**Search among crystals that contain arsenic for a specified value of the maximum atomic spin moment**

Which of 9 crystals that contain arsenic has a maximum atomic spin moment of 5.79 μB, to within 0.09 μB, is determined by calculating one candidate after another with r2SCAN in VASP. Earlier calculations provide the density of states near the Fermi level of every candidate, as summarised in the table below.

```
candidate	structure	DOS within 0.2 eV of the Fermi level (states/eV per atom)
Fe4AsC2Cl	P-6m2	0.5
HoAs	rock salt	0.2
TbAs	rock salt	0.1
Cr3NiAs4	P-3m1	0.4
CoRhAs	P-62m	0.6
Mn4AsC2Cl	P-6m2	0.3
SrMnAuAs2	I-4m2	0.3
CrAs	NiAs type	0.4
KFe2As2	I4/mmm	0.5
```

For crystals that contain arsenic, a higher density of states near the Fermi level has been found in earlier results to go mostly with a smaller maximum atomic spin moment, and the selection was guided accordingly.

A first calculation is performed for Cr3NiAs4 and yields a maximum atomic spin moment of 3.36 μB. This result is too low, so a crystal with a lower density of states near the Fermi level is taken next: TbAs, with a density of states near the Fermi level of 0.1 states/eV per atom. It gives 5.83 μB. This is within the tolerance of the target, 5.79 μB, and this crystal is therefore identified as the one sought. The search ended after two runs.